The bulk modulus of crystals that contain caesium and the search for a target value

The aim is to find which of 16 crystals that contain caesium has a bulk modulus of 20.60 GPa, within 1.00 GPa. The bulk modulus is calculated for one candidate at a time with PET-OMat-S in UPET.

Values of mean nearest-neighbour distance from earlier calculations are collected for all candidates in the following table.

| candidate | structure | mean nearest-neighbour distance (Å) |
|---|---|---|
| CsPbCl3 | cubic perovskite | 3.105 |
| CsBa2PCl2 | P-6m2 | 3.342 |
| Cs4AgRhC4 | P-3m1 | 2.267 |
| Cs2AgSbBr6 | Fm-3m | 3.070 |
| Cs2BaTiS4 | P-3m1 | 2.977 |
| Cs4Ni3HgF12 | R-3m | 2.274 |
| Cs5Sr2Bi3 | I4/mmm | 3.837 |
| Cs4Cd3PbBr12 | Im-3m | 3.048 |
| CsKBa4As2Br4 | Imm2 | 3.363 |
| Cs2SnPbI6 | P4/m | 3.348 |
| CsFeMoP2 | I-4m2 | 2.637 |
| CsLiBr2 | P4/nmm | 2.872 |
| Cs2SnICl5 | I4mm | 2.835 |
| CsSnI2Br | P4/mmm | 3.302 |
| CsRbFe4As4 | Cmmm | 2.599 |
| CsLuS2 | R-3m | 2.915 |

Among crystals that contain caesium, a larger mean nearest-neighbour distance has mostly come with a lower bulk modulus in earlier results. The search used this to decide which candidate to try. For the first candidate, Cs5Sr2Bi3, the result is 12.23 GPa. The value lies below the target. The next candidate, CsKBa4As2Br4, has a smaller mean nearest-neighbour distance of 3.363 Å and gives 20.25 GPa. This crystal meets the target within the tolerance, which ended the search after two runs.